Task: set the biaxial strain in the (010) plane so that the Fermi velocity of In3Sn (Cmmm) is 10.55 ×10⁵ m/s, within 0.02 ×10⁵ m/s. Method: r2SCAN. Program: the unnamed code. Calculations can be done at -1.5, -0.75, 0 and +0.75 % and at no other setting.

The first run, at 0 %, gives 10.69 ×10⁵ m/s.
The value is too high. One run does not show the direction. A second run at -1.5 % gives 10.91 ×10⁵ m/s.
From the last two runs, a straight line puts the target at about +0.95 %. At +0.75 %, the closest setting, the run gives 10.54 ×10⁵ m/s.
The result is close enough to the target. No further run is needed.

The table lists all runs in the order in which they were made.

| strain (%) | mean Fermi velocity (×10⁵ m/s) |
|---|---|
| 0 | 10.69 |
| -1.5 | 10.91 |
| 0.75 | 10.54 |